This search looks for a formation energy of -2.5424 eV/atom, within 0.1000 eV/atom, among 16 crystals of four elements. Each candidate is calculated in turn, using PBEsol in VASP. Earlier calculations give the volume per atom of every candidate. The values are listed below.

```
candidate     structure  volume per atom (Å³)
SrTiNi2Sb2          R3m                  20.7
MgCdHF3            Cmcm                  12.5
Zr2TiNbSi4         Pmmm                  16.1
Ta2VWC2            P3m1                  12.6
AuPtGe2Sn6           P1                  22.6
Ge4BiSb3Se10         Pm                  25.8
SrHfGa2O6           R32                  11.0
KAuC2N2             R-3                  21.8
Hf2NiPtSi4           Pm                  14.6
AlGaAsP              Cm                  21.5
Pd3PtIr2Ge3          Pm                  14.9
TaNbMoP3             R3                  15.0
MgAg2SiO4           I-4                  12.8
Ba2ZrGeO6          Amm2                  13.5
Al2B2AsN3          P3m1                  10.3
ZrHfNb2O8         I-42m                  10.6
```

In earlier results for crystals of four elements, the volume per atom and the formation energy mostly rise together. A larger volume per atom points to a higher formation energy. This guides the search.

We start with SrTiNi2Sb2. It gives -0.6263 eV/atom. Too high. We pick a candidate with a smaller volume per atom, ZrHfNb2O8 (10.6 Å³). The result is -3.0148 eV/atom. A straight line through the last two results points to a volume per atom of about 12.6 Å³. So Ta2VWC2, with 12.6 Å³, is next. This gives -0.4822 eV/atom. A straight line through the last two results puts the target at a volume per atom of about 11.0 Å³. Among those left, SrHfGa2O6 comes nearest (11.0 Å³). It gives -2.4952 eV/atom. The search is complete. This is the crystal it was looking for.